## Tuning the mean nearest-neighbour distance of Li2O (antifluorite) by share of O replaced by S

Using VASP with PBE, we change the share of O replaced by S for Li2O (antifluorite) until its mean nearest-neighbour distance lies within 0.0200 Å of 2.2071 Å. You can run the calculation at 0, 25, 50, 75 and 100 %, but at no other setting.

At 25 %, the first result is 2.1111 Å. The value is too low, and with only one run the direction is open, so a second run is made at 50 %. Result: 2.1934 Å. The result is close enough to 2.2071 Å, and the search ends here.